### Pressure as a control parameter for the c-axis product of resistivity and mean free path of Lu (hcp)

The target is a c-axis product of resistivity and mean free path of 6.00 ×10⁻¹⁶ Ω m² for Lu (hcp), with an accepted deviation of 0.04 ×10⁻¹⁶ Ω m². The required pressure is found from a series of r2SCAN calculations in the unnamed plane-wave code. Runs are restricted to the settings 0, 2, 4 and 8 GPa.

Starting at 0 GPa, the first result is 6.07 ×10⁻¹⁶ Ω m².

The first run was made at the extreme setting of the range, and the value obtained there was too high. Only settings on one side remain, so 2 GPa is run next. It gives 5.86 ×10⁻¹⁶ Ω m².

No setting meets the tolerance. The target of 6.00 ×10⁻¹⁶ Ω m² lies between the results for the neighbouring settings 0 GPa and 2 GPa, but neither result is close enough. The closest is 0 GPa, with 6.07 ×10⁻¹⁶ Ω m². A straight line between the two results reaches the target at about 0.7 GPa.